At which strain along [0001] under uniaxial stress does the density of Mn3W2Si (P6_3/mmc) come to 12.573 g/cm³, within 0.010 g/cm³? Calculations with PBEsol in GPAW 26.7.0 give the answer. Calculations are available only at the following settings: -3.6, -2.4, -1.2 and 0 %.

A first calculation at 0 % yields 12.540 g/cm³. We know that stretching a crystal usually lowers its density. With the value too low, the next run uses −2.4 % and gives 12.682 g/cm³. Since the results at −2.4 % and 0 % bracket the target, we try −1.2 %, which lies between them, and get 12.613 g/cm³. The closest result is 12.540 g/cm³, obtained with 0 %. That setting and its neighbour form the pair −1.2 % and 0 %, whose results bracket 12.573 g/cm³ without either falling within the tolerance. A straight line between them meets the target at approximately −0.5 %.